It was to be determined which of 10 crystals that contain selenium has an effective hole mass of 0.35 mₑ within 0.02 mₑ. Candidates were calculated one after the other using VASP at the AM05 level. The crystal structures had been relaxed beforehand with PBE.

From earlier calculations, the following values of band gap are available for the candidates.

<table>
<tr><th>candidate</th><th>structure</th><th>band gap (eV)</th></tr>
<tr><td>Ge5SnTe4Se2</td><td>Cm</td><td>0.4</td></tr>
<tr><td>Li2GeSe3</td><td>Cc</td><td>1.6</td></tr>
<tr><td>Na3SbSe2S2</td><td>Fmm2</td><td>1.4</td></tr>
<tr><td>Li2GeSeS2</td><td>Cc</td><td>1.9</td></tr>
<tr><td>Pb3SeS2</td><td>Imm2</td><td>0.5</td></tr>
<tr><td>GaAgSeS</td><td>C2</td><td>0.5</td></tr>
<tr><td>Cd6SeS5</td><td>P3m1</td><td>0.7</td></tr>
<tr><td>Zn6SeS5</td><td>P3m1</td><td>1.5</td></tr>
<tr><td>Hf4SeS7</td><td>R3m</td><td>0.5</td></tr>
<tr><td>Mg6SeS5</td><td>P3m1</td><td>2.7</td></tr>
</table>

Earlier results for crystals that contain selenium show that those with a larger band gap mostly have a larger effective hole mass. This is used to guide the choice of candidates.

The search was started with Li2GeSe3. Its effective hole mass was found to be 0.58 mₑ.

A result above the target was obtained, so Na3SbSe2S2 was selected, having a smaller band gap of 1.4 eV. The calculation gave 0.84 mₑ.

The result for Na3SbSe2S2 moved away from the target, contrary to the rule of thumb. The band gap is therefore not the only factor, and the search was continued. Since the last result was too high, a candidate with a smaller band gap was taken. For Ge5SnTe4Se2 (0.4 eV), 0.22 mₑ was obtained.

A result below the target was obtained, so Cd6SeS5 was selected, having a larger band gap of 0.7 eV. The calculation gave 0.36 mₑ.

The target of 0.35 mₑ is met by Cd6SeS5, with 0.36 mₑ. The search required four runs.